For Tl2SnCl6 (Fm-3m), we look for the share of Tl replaced by Cs that gives a band gap of 3.20 eV within 0.01 eV. Each run is a calculation with r2SCAN in GPAW. Each run must use one of the following settings: 0, 25, 50, 75 and 100 %.

Starting at 50 %, the value comes out as 3.09 eV. The result falls short of the target. With only one run, the direction is not yet known, so 100 % is tried next, giving 3.20 eV. This agrees with the target of 3.20 eV within the tolerance, which concludes the search after two runs.